Finding the pressure that gives Si3SnO8 (C2/m) a chosen density

The goal is to find the pressure that gives Si3SnO8 (C2/m) a density of 5.352 g/cm³, within 0.009 g/cm³. Calculations with PET-OMAD-S in UPET 0.3.1 are used for this. Results can be computed for 0, 3, 6 and 9 GPa, but not for any other setting.

The search begins at 0 GPa. Here the result is 5.183 g/cm³. So far the result is too low. Since pressure raises the density, the next setting should be 6 GPa. The run with 6 GPa gives 5.300 g/cm³. Following a straight line through the last two points, the target lies near 8.7 GPa. The next run is therefore at 9 GPa. It gives 5.356 g/cm³. This is within the tolerance. The search is complete.